### Looking for the right Fermi velocity among crystals that contain selenium

Here the goal is a Fermi velocity of 2.42 ×10⁵ m/s, to within 0.20 ×10⁵ m/s, and the candidates are 12 crystals that contain selenium. Using PBE in CP2K, we calculate them one at a time. Earlier calculations already give the mean nearest-neighbour distance of each candidate, as listed below.

| candidate | mean nearest-neighbour distance (Å) |
|---|---|
| AuSnTeSe (R3m) | 2.896 |
| InTlSeS (P4/mmm) | 2.938 |
| LiAgSe (P4/mmm) | 2.566 |
| HfFeSe (half-Heusler) | 2.515 |
| GaAuSeS (R3m) | 2.651 |
| Mn2TeSe (P4/mmm) | 2.827 |
| YSe (rock salt) | 2.885 |
| NbSeF2 (P4/mmm) | 2.170 |
| NaInSe (P4/mmm) | 2.833 |
| LiInSe (P4/mmm) | 2.691 |
| TaPbSe2 (P-6m2) | 2.728 |
| PtSe (rock salt) | 2.653 |

Among crystals that contain selenium, a larger mean nearest-neighbour distance has mostly gone together with a higher Fermi velocity in earlier results. That helps decide which candidate to try.

First up is InTlSeS, and its Fermi velocity is 7.11 ×10⁵ m/s.

That is too high, so the next pick has a smaller mean nearest-neighbour distance: HfFeSe, at 2.515 Å. It gives 2.11 ×10⁵ m/s.

The linear estimate from the last two results is a mean nearest-neighbour distance of about 2.541 Å. That makes LiAgSe, with 2.566 Å, the nearest remaining match, and it gives 4.59 ×10⁵ m/s.

Here the search runs out of options. The results and the rule behind the search agree that the mean nearest-neighbour distance should lie between 2.515 Å and 2.566 Å, and no candidate we have not yet tried comes within those bounds. For comparison, HfFeSe got closest, at 2.11 ×10⁵ m/s.